The aim is to find the share of Te replaced by Se at which the lattice parameter b of ZnCd3Te3S (Amm2) comes to 8.638 Å, within 0.020 Å, using B3PW91 calculations in VASP 6.6.1. The accessible settings are limited to 0, 33.3, 66.7 and 100 %, and no intermediate values can be run.

Starting at 33.3 %, the result is 8.797 Å. Too high so far. With only one run the direction is unknown, so 66.7 % is tried next and gives 8.638 Å. This meets the target of 8.638 Å within the tolerance, and no further runs are needed after two runs.